The aim was to find the strain along [11-20] under uniaxial stress at which SiGe7 (P3m1) attained a maximum zone-centre phonon frequency without LO shift of 426.8 cm⁻¹ within 0.6 cm⁻¹. Calculations were performed with Tersoff in LAMMPS. Only the settings -2.25, -1.5, -0.75 and 0 % were available for the calculations.

We started at 0 % and obtained 424.3 cm⁻¹. With the first result too low at an end of the available range, all remaining candidates lay on a single side. -1.5 % was tried next and gave 431.4 cm⁻¹. A linear estimate from the last two runs placed the target near -0.53 %. The run at -0.75 %, the closest available setting, yielded 426.5 cm⁻¹. This value fell within the tolerance, so the search was concluded after three runs.

For reference, the complete set of runs is tabulated below in the order of execution.

```
strain (%),"max. phonon at Γ, no LO shift (cm⁻¹)"
0,424.3
-1.5,431.4
-0.75,426.5
```